We search 12 crystals of space group Fmm2 that contain selenium for a bulk modulus of 56 GPa, with a tolerance of 1 GPa, calculating one candidate at a time with PBEsol in the unnamed code. From previous calculations we already know the mean nearest-neighbour distance of each candidate. These values are collected in the following table.

| candidate | mean nearest-neighbour distance (Å) |
|---|---|
| Ga2Ag2TeSe3 | 2.5049 |
| CdCu2SnSe2S2 | 2.3633 |
| CdCu2SiSe2S2 | 2.2714 |
| In2Ag2TeSe3 | 2.6220 |
| In2Ag2Te3Se | 2.6632 |
| MgCu2SiSe2S2 | 2.2573 |
| Ag2HgGeSe2S2 | 2.3885 |
| MgAg2GeSe2S2 | 2.3702 |
| ZnAg2GeSe2S2 | 2.3605 |
| TiZnCu2Se2S2 | 2.3003 |
| Cu2HgSiSe2S2 | 2.2781 |
| Zn2AlAgSe2S2 | 2.3472 |

To guide the choice, we rely on earlier results for crystals of space group Fmm2 that contain selenium: where the mean nearest-neighbour distance is larger, the bulk modulus is mostly lower.

For TiZnCu2Se2S2, the first candidate, the calculated bulk modulus is 80 GPa.

Since the value is too high, we try In2Ag2TeSe3, whose mean nearest-neighbour distance is larger at 2.6220 Å. The result is 51 GPa.

The value lies below the target, and the next choice is therefore Ga2Ag2TeSe3, with a smaller mean nearest-neighbour distance of 2.5049 Å. Its result is 56 GPa.

This is the crystal we were looking for, so the search stops here.